The goal is a mean nearest-neighbour distance of 2.55 Å, to within 0.02 Å, among 9 crystals that contain arsenic. Candidates are calculated one after another with vdW-DF-C09 in SIESTA. The table gives the known mean atomic mass of every candidate.

| candidate | mean atomic mass (u) |
|---|---|
| GaIn4As5 (I-4) | 90.36 |
| LiAlAs2O7 (C2) | 26.89 |
| Al7As3P4 (R3m) | 38.40 |
| GaIn3As2P2 (R3m) | 78.25 |
| In7As3P4 (R3m) | 82.31 |
| GaBAs2 (R3m) | 57.59 |
| In2BAsP2 (I-4m2) | 62.89 |
| Ga7As3P4 (R3m) | 59.77 |
| GaIn2AsP2 (I-4m2) | 72.71 |

Among crystals that contain arsenic, a higher mean atomic mass has mostly gone with a larger mean nearest-neighbour distance in earlier results, and the search uses this.

1. The first candidate is GaBAs2, with a mean nearest-neighbour distance of 2.19 Å.
2. Too low, so next comes a crystal with a higher mean atomic mass: GaIn4As5, at 90.36 u. It gives 2.57 Å.

It meets the target 2.55 Å, and the search ends with this crystal.